The biaxial strain in the (001) plane at which Y2C3N6 (C2/m) reaches a desired minimum optical phonon frequency

We look for the biaxial strain in the (001) plane that brings the minimum optical phonon frequency of Y2C3N6 (C2/m) to 105.95 cm⁻¹, within 0.60 cm⁻¹, using PBEsol calculations in the unnamed plane-wave code. We can compute the crystal only at -2.4, -1.2, 0, +1.2 and +2.4 %.

Starting at +2.4 %, we get 102.01 cm⁻¹. The search starts at an extreme setting, and the value there is too low. That leaves only one direction to go. Setting +1.2 % comes next and yields 105.69 cm⁻¹. This one is within the tolerance, and the search finishes.